## Protocol: setting the pressure of TiSi2 (Fddd) through the isotropic strain

The aim of this experiment is to find the isotropic strain at which TiSi2 (Fddd) has a pressure of -12.5 GPa, with a tolerance of 2.0 GPa. The runs use PBE in the unnamed code. Calculations are available only at the following settings: -5.34, -5.29, -2.69 and +4.09 %.

Run 1 is made at -5.34 %. It gives 33.5 GPa. So far the result is too high. It is known that compressing the lattice raises the pressure. The search therefore continues with -5.29 %, and the calculation returns 33.1 GPa. From the last two results a linear estimate of +0.410 % follows. The nearest available setting to this is -2.69 %, which gives 14.0 GPa. Assuming a straight-line dependence through the last two runs, the target would be met at about +0.917 %. At +4.09 %, the nearest available setting, the result is -13.3 GPa. The deviation from the target is now within the tolerance. The search therefore ends after four runs.